The task is to find the pressure that gives NaBr (rock salt) a heat capacity at 300 K of 24.43 J/(K·mol of atoms). The result may differ from the target by 0.06 J/(K·mol of atoms). Each run uses PBEsol in VASP. We can run calculations at the following settings only: 0, 2, 4 and 6 GPa.

The search starts at 0 GPa. The result is 25.68 J/(K·mol of atoms). With the starting setting at the edge of what is available and its result above the target, the search can only proceed in one direction. It moves to 2 GPa, where the calculation returns 24.95 J/(K·mol of atoms). Drawing a straight line through the last two results gives about 3.4 GPa for the target. The nearest setting available is 4 GPa. It yields 24.54 J/(K·mol of atoms). The last step moved toward the target but fell short. So the next setting is 6 GPa, further along. The result is 24.25 J/(K·mol of atoms). The settings 4 GPa and 6 GPa are neighbours. The target of 24.43 J/(K·mol of atoms) lies between their results. Neither result is within the tolerance. The closer one comes from 4 GPa, with 24.54 J/(K·mol of atoms). A straight line between the two results reaches the target at about 4.8 GPa.

The runs described above are summarized in the next table. Their order is the order in which they were made.

| pressure (GPa) | isobaric heat capacity at 300 K (J/(K·mol of atoms)) |
|---|---|
| 0 | 25.68 |
| 2 | 24.95 |
| 4 | 24.54 |
| 6 | 24.25 |